In this example we had 14 crystals of space group R-3m and wanted to find one with a density of 3.161 g/cm³, within 0.200 g/cm³. We calculated the density with PW91 in GPAW 26.7.0, one candidate at a time.

The mean atomic mass of each candidate was known beforehand and is listed below.

```
candidate,mean atomic mass (u)
AgBiS2,95
ZrTaSi2,82
CaMgS2,32
ZnPbS2,84
GaP,50
BaMgS2,56
NaScO2,25
ScInN2,47
SrZrN2,52
MgPtO2,63
SrMgS2,44
Rb4PdPtF12,48
NaCrS2,35
RbLuSe2,105
```

Our choice was guided by earlier results for crystals of space group R-3m. In those, a higher mean atomic mass had mostly come with a higher density. Our first calculation was for BaMgS2, which gave 3.762 g/cm³. Since the value was too high, the next candidate needed a lower mean atomic mass. We took Rb4PdPtF12 (48 u), which gave 4.266 g/cm³. The calculation for Rb4PdPtF12 moved away from the target. This went against the rule of thumb, so the mean atomic mass did not tell the whole story. The search continued. Since the value was too high, the next candidate needed a lower mean atomic mass. We took CaMgS2 (32 u), which gave 2.607 g/cm³. The last two results defined a straight line, which met the target at a mean atomic mass of about 37 u. We chose NaCrS2 (35 u) as the closest match and obtained 3.197 g/cm³. This was the crystal we had been looking for, so the search stopped here.